Exercise: matching an elastic constant C44 within a set of crystals that contain nitrogen

The task is to find, among 12 crystals that contain nitrogen, a crystal whose elastic constant C44 is 25.3 GPa within 5.0 GPa. Each candidate is computed in turn with PBEsol in GPAW 26.7.0. For each candidate, the formation energy from earlier calculations is listed here.

<table>
<tr><th>candidate</th><th>structure</th><th>formation energy (eV/atom)</th></tr>
<tr><td>Si3N4</td><td>P6_3/m</td><td>-1.1729</td></tr>
<tr><td>TaRuN</td><td>P4/nmm</td><td>-0.6707</td></tr>
<tr><td>ZrWN</td><td>P3m1</td><td>-0.7802</td></tr>
<tr><td>AlIn2AsN2</td><td>I-4m2</td><td>-0.2580</td></tr>
<tr><td>ZnSiN2</td><td>P3m1</td><td>-0.5619</td></tr>
<tr><td>Cu2CN2</td><td>I4/mmm</td><td>0.3889</td></tr>
<tr><td>YN</td><td>rock salt</td><td>-1.8699</td></tr>
<tr><td>ScInN2</td><td>P-4m2</td><td>-0.8435</td></tr>
<tr><td>ScAlN2</td><td>P4/mmm</td><td>-1.5390</td></tr>
<tr><td>Ca3SbN</td><td>Pm-3m</td><td>-1.1608</td></tr>
<tr><td>Al3AsPN</td><td>P3m1</td><td>-0.4766</td></tr>
<tr><td>TiWN</td><td>P3m1</td><td>-0.8990</td></tr>
</table>

Since earlier results for crystals that contain nitrogen show that a higher formation energy mostly comes with a lower elastic constant C44, the formation energy serves as a guide.

The first candidate is ScAlN2, whose elastic constant C44 comes out as 201.8 GPa. To bring the result down, the search picks a crystal with a higher formation energy: Cu2CN2 (0.3889 eV/atom). It gives 16.4 GPa. As the value falls short of the target, the next candidate should have a lower formation energy. This is Al3AsPN, at -0.4766 eV/atom, which gives 36.8 GPa. The last two results, joined by a straight line, point to a formation energy of about 0.0113 eV/atom. Nearest among those left is AlIn2AsN2 (-0.2580 eV/atom), which yields 26.5 GPa. With this crystal the search ends after four runs.